**Pressure and the density of Ir (fcc)**

Question: at which pressure does the density of Ir (fcc) reach 21.86 g/cm³, within 0.01 g/cm³? Calculations with RPBE in Quantum ESPRESSO answer it. The set of possible settings is fixed. It consists of 0, 1.5, 3 and 4.5 GPa.

The first run is at 0 GPa. It gives 21.75 g/cm³.
Because pressure raises the density and the current value is too low, the next setting to try is 3 GPa. This yields 21.95 g/cm³.
The last two runs define a straight line. It hits the target near 1.6 GPa. The run at 1.5 GPa, the nearest setting, gives 21.85 g/cm³.
The result is close enough to the target 21.86 g/cm³. No further run is needed.